## Setting the share of Ge replaced by Si to hit a target density for Ge3SnO8 (P2)

I looked for the share of Ge replaced by Si at which Ge3SnO8 (P2) has a density of 5.24 g/cm³, within 0.06 g/cm³. The runs used PBEsol in VASP. Keep in mind that the settings are limited to 0, 33.3, 66.7 and 100 %.

I started at 0 %. That gave 6.50 g/cm³. The value from the first run was too high, and that run already used an extreme setting. So the search can only go one way. 66.7 % comes next and gives 5.70 g/cm³. Still short of the target, though the direction was right. I tried 100 % next. The result was 5.25 g/cm³. This lies within the tolerance of the target. The search took three runs.